Selecting a crystal with a set shear modulus from crystals of three elements

Among 11 crystals of three elements, the workflow seeks one with a shear modulus within 0.6 GPa of 9.7 GPa, calculating the shear modulus with r2SCAN+D3(BJ) in GPAW 26.7.0 for one candidate at a time.

The table lists the volume per atom for each candidate, taken from earlier calculations.

```json
[
  {"candidate": "GeBiTe3", "structure": "P-31m", "volume per atom (Å³)": 33.9},
  {"candidate": "Cd2AgAu", "structure": "Heusler", "volume per atom (Å³)": 18.3},
  {"candidate": "LiPSe2", "structure": "Cc", "volume per atom (Å³)": 21.0},
  {"candidate": "CsPbI3", "structure": "cubic perovskite", "volume per atom (Å³)": 49.7},
  {"candidate": "HfTiS4", "structure": "P3m1", "volume per atom (Å³)": 21.0},
  {"candidate": "HfSeS", "structure": "P-3m1", "volume per atom (Å³)": 23.6},
  {"candidate": "KNa3H4", "structure": "Pm-3m", "volume per atom (Å³)": 15.8},
  {"candidate": "CsPbCl3", "structure": "cubic perovskite", "volume per atom (Å³)": 35.7},
  {"candidate": "GaBP2", "structure": "P-4m2", "volume per atom (Å³)": 15.6},
  {"candidate": "In2TeSe", "structure": "P3m1", "volume per atom (Å³)": 32.4},
  {"candidate": "CsPbBr3", "structure": "cubic perovskite", "volume per atom (Å³)": 41.0}
]
```

For crystals of three elements, the shear modulus is mostly lower where the volume per atom is larger, according to earlier results. The next candidate is chosen on this basis. Run 1: LiPSe2, giving 17.8 GPa. To lower the result, HfSeS is tried, with a larger volume per atom of 23.6 Å³. It gives 25.8 GPa. Against the rule of thumb, HfSeS moved the result away from the target. Volume per atom alone does not decide, and the search goes on. Since the value is too high, the next candidate is In2TeSe, whose volume per atom is larger (32.4 Å³). Result: 14.5 GPa. From a straight line through the last two runs, the target lies near a volume per atom of 36.1 Å³. CsPbCl3 (35.7 Å³) is nearest among the rest and gives 10.9 GPa. This is too high, so the next candidate has a larger volume per atom: CsPbBr3, with 41.0 Å³. It gives 9.7 GPa. The crystal therefore meets the target 9.7 GPa, which completes the search.